Finding the pressure at which Mg4HfSiO8 (C2/m) reaches a given band gap

Using r2SCAN in VASP, we search for the pressure at which the band gap of Mg4HfSiO8 (C2/m) lies within 0.010 eV of 4.165 eV. In this exercise the calculations can be carried out only at the settings 0, 4, 8, 12 and 16 GPa, so the answer must be chosen from among these values.

A first calculation at 0 GPa yields 4.023 eV. The value from the first run, made at an extreme setting, is too low. Because no setting lies further out on that side, the search must turn toward the others, and the next run, with 4 GPa, gives 4.100 eV.

Drawing a straight line through the last two results, we expect the target near 7.4 GPa. We therefore run at 8 GPa, the closest setting available, and obtain 4.167 eV. The result is within the tolerance of the target, so we stop here, having made three runs.

The table below lists all the runs described above, in the order in which they were made.

```
pressure (GPa)  band gap (eV)
0                       4.023
4                       4.100
8                       4.167
```